**Search over strain along [001] under uniaxial stress for a target minimum direct gap of MgZn2Se3 (Imm2)**

For MgZn2Se3 (Imm2), I searched for the strain along [001] under uniaxial stress that brings the minimum direct gap to 1.539 eV ± 0.006 eV. All runs used PBEsol in GPAW 26.7.0. In this setup, runs are possible only at 0, +1.5, +3 and +4.5 %.

I began with a run at 0 %, which gave 1.621 eV.

I started at the end of the available range and got a value that was too high. That leaves only the settings on one side, and I continued with +3 %, which gave 1.541 eV.

The result lies within the tolerance of the target, so no further runs are needed.